Aim of this series: pick out, from 10 crystals that contain silicon, a crystal with a minimum direct gap of 4.09 eV within 0.20 eV, calculating one candidate at a time with mBJ in VASP. Structures used here came from an earlier relaxation with r2SCAN. Before the runs, the mean atomic mass of all candidates was available, as follows.

| candidate | structure | mean atomic mass (u) |
|---|---|---|
| Zn4SiGeO8 | P3m1 | 35.02 |
| SiGe | wurtzite | 50.36 |
| CdSiAs2 | I-42d | 72.58 |
| LiCdAgSiS4 | I-4 | 47.94 |
| Sr2SiO4 | I4/mmm | 38.19 |
| TiSi2GeO8 | P-1 | 25.39 |
| Si4SnC5 | R3m | 29.11 |
| KAlSiO4 | P6_3 | 22.59 |
| ZrSi5Ge2C4 | R3 | 35.41 |
| Zr2HfSiO8 | C222 | 43.08 |

Guide for the choice: in earlier results for crystals that contain silicon, those with a higher mean atomic mass mostly had a smaller minimum direct gap. Started with LiCdAgSiS4, which gave 3.09 eV. Too low, so a crystal with a lower mean atomic mass was taken next: Zr2HfSiO8 (mean atomic mass 43.08 u). It gave 4.21 eV. Its result lay within the tolerance, so this was the crystal looked for. The search ended after two runs.